To see where the band gap of SiO2 (P4_12_12) comes to 5.80 eV within 0.01 eV, I varied the pressure and calculated each case with PBEsol in the unnamed code. I can't choose the setting freely. The runs can be done at 0, 1.5, 3 and 6 GPa and at no other values.

My first run, at 0 GPa, gave 5.57 eV. The value from my first run was too low, and that run had used the last setting available in that direction. That left one side only, so I tried 3 GPa and got 5.73 eV.

The last step went the right way but not far enough, so I went on to 6 GPa. It gave 5.80 eV. That falls within the tolerance, so I did not need further runs. It took three runs in all.